### Pressure as a route to a target density in TaNb3N4 (R-3m)

Task: find the pressure that gives TaNb3N4 (R-3m) a density of 10.306 g/cm³, within 0.009 g/cm³. The answer comes from PBEsol calculations done in VASP 6.6.1. Only 0, 1.5, 3 and 4.5 GPa are possible as settings for the runs.

Starting at 0 GPa, the calculation gives 10.197 g/cm³. So far the result is too low. It is known that pressure raises the density. This points to 3 GPa as the next setting, which gives 10.286 g/cm³.

The target is still ahead in the same direction. The next run is at 4.5 GPa. It gives 10.330 g/cm³. Both 3 GPa and 4.5 GPa fall outside the tolerance, although the target of 10.306 g/cm³ lies between their results. They are neighbours, so no setting remains between them. The nearest result is that of 3 GPa, 10.286 g/cm³. A straight line through the two results meets the target near 3.7 GPa.